For AlN (wurtzite), the strain along [11-20] under uniaxial stress was sought at which the band gap equals 4.42 eV, within 0.01 eV. The answer was obtained from revPBE+D3(BJ) calculations in SIESTA. No runs can be made at settings other than 0, +1, +2 and +3 %.

The first run, at +3 %, gave 4.26 eV. Since the first run already used an extreme setting and its value came out too low, the search could only continue in one direction. The next run was made at +1 %, which gave 4.42 eV. This lies within the tolerance, and the search was stopped after two runs.